This search looked for the share of In replaced by Al at which In4AsP3 (Amm2) had a formation energy of −0.537 eV/atom, within 0.020 eV/atom. All runs used PBEsol in VASP 6.6.1. Runs were limited to 0, 25, 50, 75 and 100 %, and the answer was sought among these settings only.

The first run, at 50 %, gave −0.353 eV/atom. This came out too high, but one run alone did not show the direction, so a second run followed at 0 %, giving −0.195 eV/atom. Because the last step went the wrong way, we ran the calculation at 75 % on the other side and obtained −0.428 eV/atom. The last step went the right way but not far enough, so the next run was made further on, at 100 %. It gave −0.533 eV/atom. This met the requirement, and no further runs were made.